# Crystals that contain carbon: looking for a suitable mean nearest-neighbour distance

The question was which of 12 crystals that contain carbon has a mean nearest-neighbour distance of 2.199 Å, to within 0.020 Å. I calculated the mean nearest-neighbour distance for one candidate at a time with PBEsol in VASP.

The table below lists each candidate together with its mean atomic mass, known beforehand.

| candidate | mean atomic mass (u) |
|---|---|
| Si5Ge3C4 (P3m1) | 34 |
| Ti2GeC (P6_3/mmc) | 45 |
| In5C3N (P6_3mc) | 69 |
| Si3C2 (C2/m) | 22 |
| HfTa2C3 (Cmmm) | 96 |
| Ta2VMoC4 (R-3m) | 70 |
| LiSe2C (P2_1/c) | 44 |
| Zr2BC2 (I4/mmm) | 43 |
| HfTiTa2Nb2C6 (P3m1) | 71 |
| Nb3P2C (R32) | 59 |
| GePb2C (Pm) | 125 |
| Ag4B3C (P-6m2) | 59 |

For crystals that contain carbon, previous results suggest that where the mean atomic mass is higher, the mean nearest-neighbour distance is mostly larger too. I let that guide the search. For Ag4B3C, the first candidate, the mean nearest-neighbour distance came out as 1.997 Å. Since the result is below the target, I picked HfTa2C3, whose mean atomic mass is higher, at 96 u. It came out at 2.232 Å. Being above the target, this pointed towards a lower mean atomic mass, so I took HfTiTa2Nb2C6 next, with a mean atomic mass of 71 u, and got 2.214 Å. So this is the crystal in question, and the search ended after three runs.